At which biaxial strain in the (001) plane does the density of Y2Fe5Ni5 (Amm2) reach 7.249 g/cm³, within 0.010 g/cm³? Calculations with PBE in VASP 6.6.1 answer this. Only the values 0, +1, +2 and +3 % can be sampled in the calculations.

A first run at +2 % yields 7.168 g/cm³.

The value is too low at this point. We moved to +1 %, since stretching a crystal usually lowers its density. The new value is 7.244 g/cm³.

The value is within the tolerance. No further runs are needed. The search took two runs.